For Y2C (R-3m), the biaxial strain in the (0001) plane giving a density of 4.61 g/cm³ (within 0.01 g/cm³) is determined by a series of r2SCAN runs in the unnamed plane-wave code. Calculations are available for -3, -2, -1 and 0 % only.

The search is started at −2 %, which gives 4.69 g/cm³.

It is known that stretching a crystal usually lowers its density. As the current value is too high, −1 % is run next and gives 4.61 g/cm³.

With this, the tolerance is satisfied. In total, two runs were made.